**Finding the right strain along [1-100] under uniaxial stress for a target Fermi velocity in SiTe2 (CdI2 type)**

For SiTe2 (CdI2 type), I searched for the strain along [1-100] under uniaxial stress that sets its Fermi velocity to 5.181 ×10⁵ m/s, within 0.020 ×10⁵ m/s, using r2SCAN+D4 in VASP. Only the following settings could be computed: -2.4, -1.2, 0, +1.2 and +2.4 %.

At +1.2 %, the result is 5.024 ×10⁵ m/s.

Too low, but a single run does not show which way the value moves. A second run at 0 % gives 5.176 ×10⁵ m/s. This is within the tolerance, so the search is over.